At which shear strain between [001] and [100] would the mean nearest-neighbour distance of VO2 (P4_2/mnm) come to 1.8898 Å, within 0.0010 Å? We answered this with r2SCAN runs in the unnamed plane-wave code. Runs were possible only at 0, +1.5, +3 and +4.5 %.

We started at +3 %, which gave 1.8966 Å.

The result exceeded the target. To find the direction, a second run followed at +4.5 %, which gave 1.8898 Å.

It was within the tolerance, so the search stopped there.